### The search for a specified surface energy among films with (11-20) faces

We look among 10 films with (11-20) faces for one with a surface energy of 1.300 J/m², within 0.040 J/m². The candidates are calculated one after the other with CHGNet 0.3.0+D3(BJ), using the chgnet package. Each candidate's mean nearest-neighbour distance, known from earlier work of this kind, is given in the table that follows.

\begin{tabular}{lrrr}
\hline
candidate & crystal structure & film & mean nearest-neighbour distance (Å) \\
\hline
InP(11-20) & wurtzite & 4.1 Å & 2.473 \\
LiCoO2(11-20) & R-3m & 8.5 Å & 1.916 \\
CdZnS2(11-20) & P3m1 & 4.0 Å & 2.315 \\
LiAgCl2(11-20) & R3m & 4.0 Å & 2.426 \\
K2BrCl(11-20) & R-3m & 9.2 Å & 3.120 \\
MgZnTe2(11-20) & R3m & 6.6 Å & 2.633 \\
Zn2SeS(11-20) & R3m & 4.0 Å & 2.304 \\
MgZnO2(11-20) & R-3m & 9.1 Å & 2.040 \\
Ga3AlAs4(11-20) & P3m1 & 10.1 Å & 2.429 \\
Al2GaAsP2(11-20) & P3m1 & 7.9 Å & 2.345 \\
\hline
\end{tabular}

For films with (11-20) faces, previous results indicate that the surface energy is mostly lower where the mean nearest-neighbour distance is larger. The search makes use of this when choosing the next crystal.

Starting with InP(11-20), we obtain a surface energy of 0.387 J/m².

The result is below the target. We therefore move to a smaller mean nearest-neighbour distance and take LiCoO2(11-20) (1.916 Å), which gives 1.285 J/m².

That matches the target, 1.300 J/m², and the search ends here.